## BSb (single layer): the band gap as a function of the biaxial strain in its plane

For BSb (single layer), the band gap is to be brought to 0.48 eV, within 0.01 eV, by varying the biaxial strain in its plane. Calculations with r2SCAN in GPAW supply the values. The accessible settings are limited to 0, +1.2, +2.4 and +3.6 %.

Starting at 0 %, the calculation returns 0.44 eV.

A value too low at the extreme setting leaves settings on one side only. Of these, +1.2 % comes next. Its result is 0.48 eV. The target was 0.48 eV. This result is within the tolerance, so no further run is needed.